Search over biaxial strain in the (001) plane for a chosen volume per atom in Nb (bcc)

The question is which biaxial strain in the (001) plane gives Nb (bcc) a volume per atom of 17.496 Å³, within 0.020 Å³. It is answered by calculations with PBEsol, carried out in VASP 6.6.1. Calculations are available only at the following settings: -1, 0, +1 and +2 %.

A first calculation at -1 % gives 17.342 Å³. As the result to date is too low, and because stretching a crystal usually gives it more volume, the search moves to +1 %. This gives 17.646 Å³. On a straight line through the two latest runs, the target falls at about 0.0 %. At 0 %, the nearest setting, the value is 17.491 Å³. This is within the tolerance, and the search ends after three runs.

The following table gives each of these runs in turn, in the order in which they were carried out.

```
strain (%),volume per atom (Å³)
-1,17.342
1,17.646
0,17.491
```